There are 12 candidates, all of them crystals that contain lutetium. We want one with a formation energy of -2.946 eV/atom, accurate to 0.100 eV/atom. The calculations use LDA, run in VASP. For each candidate, the volume per atom is known from earlier work. We list them here.

```json
[
  {"candidate": "LuSe", "structure": "rock salt", "volume per atom (Å³)": 20.802},
  {"candidate": "Lu2GaBiO6", "structure": "P-6m2", "volume per atom (Å³)": 13.599},
  {"candidate": "LuHf2NbO8", "structure": "Cmm2", "volume per atom (Å³)": 12.232},
  {"candidate": "Lu2ScGaS6", "structure": "P-6m2", "volume per atom (Å³)": 21.692},
  {"candidate": "LuAl2BiO6", "structure": "P4/mmm", "volume per atom (Å³)": 9.866},
  {"candidate": "Lu2ScGaO6", "structure": "P-6m2", "volume per atom (Å³)": 12.134},
  {"candidate": "Lu2ScGaSe6", "structure": "P-6m2", "volume per atom (Å³)": 25.118},
  {"candidate": "LuScO3", "structure": "P3m1", "volume per atom (Å³)": 11.205},
  {"candidate": "Lu2GaInO6", "structure": "P-6m2", "volume per atom (Å³)": 12.499},
  {"candidate": "LaLuAl2O6", "structure": "Imm2", "volume per atom (Å³)": 10.095},
  {"candidate": "LaLuSc2O6", "structure": "P-3m1", "volume per atom (Å³)": 13.525},
  {"candidate": "Lu2Au2GeSn", "structure": "P3m1", "volume per atom (Å³)": 20.268}
]
```

Among crystals that contain lutetium, a larger volume per atom mostly goes with a higher formation energy. This is known from earlier results. It helps us choose the next candidate. The search begins with Lu2ScGaSe6, which gives -1.282 eV/atom. The last result lies above the target. We pick Lu2Au2GeSn, since its volume per atom of 20.268 Å³ is smaller. Its result is -0.799 eV/atom. For Lu2Au2GeSn, the value went the wrong way. So the volume per atom does not fully determine the outcome. The search goes on. We are above the target. We therefore move to a smaller volume per atom. The candidate LaLuAl2O6 has 10.095 Å³ and gives -3.772 eV/atom. From the last two points, a straight line predicts a volume per atom of roughly 12.921 Å³. The nearest remaining crystal is Lu2GaInO6, with 12.499 Å³. It yields -2.976 eV/atom. The tolerance is met. We have found the crystal after four runs.